We want to know at which share of Ni replaced by Pt the volume per atom of NiCuIr (P3m1) reaches 13.978 Å³, within 0.090 Å³. We answer this with PBE calculations in VASP. Runs are available at 0, 33.3, 66.7 and 100 % and at no other settings.

The search opens with a run at 100 %, which gives 14.184 Å³.

With the first run at a limit of the range and its value too high, the remaining choices all lie on one side. The run at 33.3 % yields 13.243 Å³.

Between 33.3 % and 100 % the result crosses the target, so the next run is at 66.7 %. It gives 13.720 Å³.

No setting reaches the target of 13.978 Å³. It lies between the results for the neighbouring settings 66.7 % and 100 %, but neither is within the tolerance. The closest is 100 %, with 14.184 Å³. A straight line between the two results would reach the target at about 85 %.

All runs discussed so far are collected in the following table, in the order they were carried out.

\begin{tabular}{lr}
\hline
share replaced (\%) & volume per atom (Å³) \\
\hline
100 & 14.184 \\
33.3 & 13.243 \\
66.7 & 13.720 \\
\hline
\end{tabular}